Calculations with r2SCAN in GPAW 26.7.0 show at which thickness of a hydrogen-capped film with (111) faces the band gap of Si (diamond) comes to 1.7 eV, within 0.1 eV. The available settings are 6.3, 9.4, 12.6 and 15.7 Å. No others can be used.

At 15.7 Å, the first run yields 1.1 eV. The search started from an extreme setting. That run gave a value that was too low. All remaining settings therefore lie on one side. The next choice was 9.4 Å, which gave 1.3 eV. The step helped but was too small. Going on to 6.3 Å gives 1.6 eV. This meets the target of 1.7 eV within the tolerance. The search ends after three runs.

The table shows the full set of runs in their original order.

| thickness (Å) | band gap (eV) |
|---|---|
| 15.7 | 1.1 |
| 9.4 | 1.3 |
| 6.3 | 1.6 |